# Screening of crystals that contain oxygen for a target volume per atom

Among 12 crystals that contain oxygen, a crystal with a volume per atom of 11.46 Å³ within 0.50 Å³ is sought. The volume per atom is calculated for one candidate at a time, with TM in VASP 6.6.1. Each candidate is listed below with its known mean atomic mass.

```
candidate         structure  mean atomic mass (u)
Al2O3                  R-3c                  20.4
Sr4WMoO8               Cmmm                  54.2
KNbO3                  P4mm                  36.0
SrCu2O2            I4_1/amd                  49.3
SrO                P6_3/mmc                  51.8
ZrO2               P4_2/nmc                  41.1
KTaO3                  Cmmm                  53.6
Al3GaO6                  R3                  24.7
La2SnPbO2              P4mm                 106.0
VPb2O4               I4/mmm                  75.6
LaCuO3     cubic perovskite                  50.1
Zn3CdO4               P-4m2                  46.6
```

Earlier results for crystals that contain oxygen show that those with a higher mean atomic mass mostly have a larger volume per atom. For crystals that contain oxygen, this is used to guide the choice.

A value of 13.41 Å³ is calculated for the first candidate, KTaO3.

A lower mean atomic mass is sought because the last value is too high. The candidate ZrO2 (41.1 u) is taken and gives 11.33 Å³.

The crystal sought is thereby found, and no further candidates are examined.